Here is the question. Which of these 15 crystals of space group R-3m that contain silicon has a mean nearest-neighbour distance of 2.44 Å, within 0.02 Å? We calculate the mean nearest-neighbour distance one candidate at a time, with PBEsol in Quantum ESPRESSO.

One thing is known in advance: the mean atomic mass. This table gives it for each candidate.

<table>
<tr><th>candidate</th><th>mean atomic mass (u)</th></tr>
<tr><td>NiPtSi4</td><td>61</td></tr>
<tr><td>ScAlSiO</td><td>29</td></tr>
<tr><td>ZrSiO4</td><td>31</td></tr>
<tr><td>CoPdSi4</td><td>46</td></tr>
<tr><td>LaCu2Si</td><td>74</td></tr>
<tr><td>Mn2ZnNi4Si</td><td>55</td></tr>
<tr><td>LaCo2Si</td><td>71</td></tr>
<tr><td>Mn2Ni4AuSi</td><td>71</td></tr>
<tr><td>ZnSiN2</td><td>30</td></tr>
<tr><td>LaPd2Si</td><td>95</td></tr>
<tr><td>CoNi4Si10</td><td>38</td></tr>
<tr><td>BaSiF6</td><td>35</td></tr>
<tr><td>HfSiO4</td><td>45</td></tr>
<tr><td>Mn2Ni4HgSi</td><td>72</td></tr>
<tr><td>CoIrSi4</td><td>61</td></tr>
</table>

Here is a rule of thumb for crystals of space group R-3m that contain silicon. When the mean atomic mass is higher, the mean nearest-neighbour distance is mostly larger, too. Earlier results support this, and we use it to choose.

We start with LaCu2Si. The result is 2.55 Å. Above target. We go to NiPtSi4, with its lower mean atomic mass of 61 u, and get 2.36 Å. The value is below the target. Next comes a crystal with a higher mean atomic mass: LaCo2Si, at 71 u. Its result is 2.45 Å. That result falls inside the tolerance. The search ends here with this crystal, after three runs.